**Mean nearest-neighbour distance of HfC (zinc blende) as a function of share of Hf replaced by Ta**

The aim is to find the share of Hf replaced by Ta at which the mean nearest-neighbour distance of HfC (zinc blende) reaches 2.086 Å, within 0.004 Å. This is determined with PET-MAD-S 1.6 calculations in UPET 0.3.1. Runs are available at 0, 25, 50, 75 and 100 % and at no intermediate or further settings.

The run at 25 % is the first and gives 2.117 Å. The first value exceeds the target. To find which way to go, 75 % is tried next, which gives 2.097 Å. The direction was right, but a larger step is needed. At 100 %, the result is 2.086 Å. Since this is close enough to 2.086 Å, the search is complete.